The aim was to find the pressure at which the lattice parameter b of B3AsP2 (Pmm2) reached 9.684 Å, within 0.020 Å. Calculations with PET-OMat-S in UPET were used. Runs were possible only at 0, 4, 8 and 16 GPa.

Run 1 was made at 0 GPa and gave 9.840 Å.
It is known that pressure usually shortens the lattice parameters. Because the current value was too high, 4 GPa was chosen next. It gave 9.752 Å.
The last two results, joined by a straight line, pointed to about 7.1 GPa. The nearest setting was 8 GPa, which gave 9.674 Å.
The tolerance was met at this point, and the search for 9.684 Å was complete.